### Adjusting share of Cs replaced by Ba to reach a target lattice parameter b for Cs2Te3 (Cmc2_1)

Goal: a lattice parameter b of 11.340 Å for Cs2Te3 (Cmc2_1), within 0.040 Å, by adjusting the share of Cs replaced by Ba. All runs use PET-MAD-S 1.6 in UPET. In this workflow I am limited to the settings 0, 8.33, 12.5 and 25 %.

At 8.33 %, the first calculation yields 11.902 Å. Too high so far. I need a second point to see the direction, and the run at 12.5 % gives 11.753 Å. Drawing a straight line through the last two points, I expect the target at about 24.1 %. The run at 25 %, the nearest setting, gives 11.362 Å. The value is within the tolerance, which completes the search in three runs.